**Finding the strain along [001] under uniaxial stress that gives AlHO2 (Pa-3) a chosen band gap**

For AlHO2 (Pa-3), I searched for the strain along [001] under uniaxial stress that gives a band gap of 5.529 eV within 0.010 eV, using calculations with PBE in GPAW. The crystal structures used here had already been relaxed with r2SCAN. Runs were possible only at 0, +0.8, +1.6 and +2.4 %, so I had to choose from these values.

For a starting point I chose 0 %. This gave 5.600 eV. The starting setting was already at the limit of the range, and the value was too high, so only one direction was left to search. The run with +0.8 % gave 5.526 eV. Since this lies within the tolerance, I took it as the final result and stopped.